## Searching crystals of space group P-6m2 for a chosen elastic constant C13

Among 12 crystals of space group P-6m2, we calculate the elastic constant C13 of one candidate at a time with PBEsol in VASP 6.6.1, looking for one within 6 GPa of 168 GPa.

The mean nearest-neighbour distance of every candidate is known from previous calculations. Here they are:

| candidate | mean nearest-neighbour distance (Å) |
|---|---|
| LaPtSb | 2.862 |
| NbCo6W | 2.452 |
| Zr2HfNbN4 | 2.230 |
| Y2Be3As4 | 2.325 |
| Sr2NiCuP2 | 2.570 |
| ZrTaAlC | 2.388 |
| KHfPBr2 | 2.706 |
| Y4As2S3 | 2.717 |
| BaPdAs | 2.803 |
| NbMo3N4 | 2.160 |
| GaAg2Au | 2.788 |
| In3Br2Cl | 3.189 |

Past results for crystals of space group P-6m2 point the way, since a larger mean nearest-neighbour distance in these crystals has mostly come with a lower elastic constant C13.

1. First up is BaPdAs, and its elastic constant C13 is 37 GPa.
2. The value lies below the target. A crystal with a smaller mean nearest-neighbour distance should help, so Zr2HfNbN4 (2.230 Å) is next, giving 162 GPa.

This crystal fits the target of 168 GPa, and the search ends here.